This section determines the pressure at which CoNiRuSi6 (P3m1) has a density of 5.334 g/cm³, within 0.007 g/cm³, using PBE in VASP. For this search, the permitted settings are 0, 1.5, 3 and 4.5 GPa and no others.

A first run at 0 GPa results in 5.189 g/cm³. Because pressure raises the density, a value that is too low calls for a move toward 1.5 GPa. The run there gives 5.239 g/cm³. Drawing a straight line through the last two results puts the target near 4.4 GPa, so the next run is at 4.5 GPa. It gives 5.333 g/cm³. This lies within the tolerance, and the search ends here.